The question was at which biaxial strain in the (100) plane the mean nearest-neighbour distance of Mg3CdF8 (Cmmm) would reach 2.021 Å, within 0.001 Å, and we answered it with PBEsol calculations in VASP. Only the settings -1.5, 0, +1.5 and +3 % are admissible for the calculations.

To begin with we ran at 0 %, and the result was 2.011 Å. Since stretching a crystal usually moves its atoms apart, and our value was too low, we went to +3 % next. It came out at 2.029 Å.

Going by a straight line through the two latest results, the target sat at roughly +1.7 %. The closest setting on offer was +1.5 %, which came out at 2.021 Å. This result was close enough to the target of 2.021 Å, and the search ended after three runs.